Adjusting biaxial strain in its plane to reach a target mean nearest-neighbour distance in TiReS4 (single layer)

At which biaxial strain in its plane does the mean nearest-neighbour distance of TiReS4 (single layer) come to 2.3787 Å, to within 0.0009 Å? This question is addressed through PBEsol calculations carried out in VASP. Only the settings -0.75, 0, +0.75 and +1.5 % are open to calculation in the present work.

The initial run was made at 0 % and produced 2.3730 Å. Because stretching a crystal usually moves its atoms apart, a value that is too low indicates which side of the range to pursue. The run at +0.75 % was chosen on that basis and yields 2.3771 Å.

The direction of the last step was correct, but its size was not sufficient. Proceeding further to +1.5 % gave 2.3815 Å. The search ends without a setting that satisfies the tolerance. The target of 2.3787 Å falls between the results for the adjacent settings +0.75 % and +1.5 %, and both remain outside the tolerance. Of these, +0.75 % comes closest, giving 2.3771 Å. A straight line between the two results would reach the target at about +1.02 %.